For Re (hcp), the question is what biaxial strain in the (0001) plane gives a strain normal to the plane of 2.2 %, within 0.2 %. Runs at different settings were calculated in UPET 0.3.1 with PET-OMAD-S. No settings other than -2.4, -1.2, +1.2 and +2.4 % can be used in the calculations.

The value at +1.2 %, the first setting tried, is -1.1 %.

At this stage the value is too low. Since a crystal that is stretched in a plane usually gets thinner across it, the search moved to -2.4 %, and the calculation there gave 2.1 %. This meets the target of 2.2 % within the tolerance, and the search ends.